Finding the pressure that gives GaNi2Ru (Heusler) a wanted mean nearest-neighbour distance

The aim is to find the pressure at which GaNi2Ru (Heusler) has a mean nearest-neighbour distance of 2.491 Å, to within 0.002 Å. Runs are made with PBE in VASP. The available settings are 0, 4, 8 and 12 GPa. Runs at other values are not possible.

We start at 0 GPa and obtain 2.536 Å.

Current value: too high. Because pressure usually brings the atoms closer together, the search moves toward 8 GPa. Result: 2.504 Å.

Drawing a straight line through the last two points puts the target near 11.2 GPa. We run at 12 GPa, the closest setting, and get 2.490 Å.

Since this lies within the tolerance, the setting is accepted and the search ends.